Goal: a mean nearest-neighbour distance of 2.0773 Å for ScTaPb2O6 (Pmm2), within 0.0007 Å, by adjusting the biaxial strain in the (001) plane. Calculations: PBEsol, VASP 6.6.1. The only settings available for runs are -2, -1, 0, +1 and +2 %.

I began with −2 % and got 2.0722 Å. The result so far is too low. Since stretching a crystal usually moves its atoms apart, I moved to −1 %, which gives 2.0774 Å. The target of 2.0773 Å is met within the tolerance, and the search stops. Interpolated between runs, 2.0773 Å falls at roughly −1.02 %.